**A crystal with a chosen density among crystals that contain mercury**

The task in this entry is to find, among 13 crystals that contain mercury, one whose density is 10.013 g/cm³ within 0.200 g/cm³. Each candidate is calculated separately with PBEsol in GPAW.

For every candidate I already have the mean atomic mass, as the following table shows.

| candidate | mean atomic mass (u) |
|---|---|
| Cu2HgSiTe3Se (Cc) | 102.19 |
| ZnHgSi2B4C2 (Pm) | 38.94 |
| LiCdHg6 (P4/mmm) | 165.36 |
| Mg3HgTe4 (P-43m) | 97.99 |
| Ca2HgH6 (I4/mmm) | 31.87 |
| KHgAs (P6_3mc) | 104.87 |
| HgS (wurtzite) | 116.33 |
| MgCd2HgTe4 (Cm) | 120.01 |
| CdHg3Te4 (P-43m) | 153.07 |
| MgHg (R-3m) | 112.45 |
| ZnHgAs (half-Heusler) | 113.63 |
| ZnHgO2 (P3m1) | 74.49 |
| Cs2HgTeS (Pmc2_1) | 125.21 |

For crystals that contain mercury, earlier results show that a higher density mostly comes with a higher mean atomic mass. This guides my choice among the candidates.

1. Beginning with Mg3HgTe4, I get 4.844 g/cm³.
2. Too low. I therefore pick LiCdHg6, whose mean atomic mass is higher at 165.36 u, and obtain 12.767 g/cm³.
3. Drawing a straight line through the two latest results, I expect the target at a mean atomic mass of roughly 141.94 u. Among those left, CdHg3Te4, at 153.07 u, is nearest, and I obtain 7.396 g/cm³.

The search ends without a match. From the results so far and the rule that guided the search, the wanted crystal should have a mean atomic mass between 153.07 u and 165.36 u, but none of the untried candidates falls in that range. The closest result was that of CdHg3Te4, at 7.396 g/cm³.